Screening crystals of space group Pm that contain oxygen for a target effective electron mass

The task is to find, among 14 crystals of space group Pm that contain oxygen, a crystal whose effective electron mass is 1.11 mₑ within 0.04 mₑ. Each candidate is calculated in turn with PBEsol, using VASP.

We begin with the minimum direct gap of each candidate, known from previous calculations and set out below.

| candidate | minimum direct gap (eV) |
|---|---|
| MgSc2Ga2CdO8 | 2.52 |
| Cd2SeSO6 | 3.31 |
| MgCd3Sn2O8 | 0.93 |
| TaNbAs2O10 | 1.31 |
| Mg2Zn3Cd3O8 | 0.50 |
| BaSrTi2O6 | 2.33 |
| HfSiSn2O8 | 1.90 |
| Rb2S3N2O3 | 1.25 |
| Si2GeSnO8 | 2.28 |
| Na2TeH2O | 1.48 |
| MgZnGa2In2O8 | 1.62 |
| CaZn2CdO4 | 0.94 |
| La2LuScO6 | 3.61 |
| LaLuSc2O6 | 3.34 |

For crystals of space group Pm that contain oxygen, earlier results indicate that the effective electron mass is mostly larger where the minimum direct gap is larger. We let this steer the search.

For the first candidate, LaLuSc2O6, we obtain an effective electron mass of 1.33 mₑ.

That is too high, so we turn to a crystal with a smaller minimum direct gap: MgSc2Ga2CdO8, whose minimum direct gap is 2.52 eV. It gives 0.36 mₑ.

A straight line through the last two results puts the target at a minimum direct gap of about 3.15 eV. Of the candidates left, Cd2SeSO6 (3.31 eV) comes nearest, and it gives 0.99 mₑ.

Taking the results so far together with the rule that has guided the search, the crystal we are looking for should have a minimum direct gap between 3.31 eV and 3.34 eV. None of the candidates not yet tried falls within that range, so the search ends here. The closest result was that of Cd2SeSO6, at 0.99 mₑ.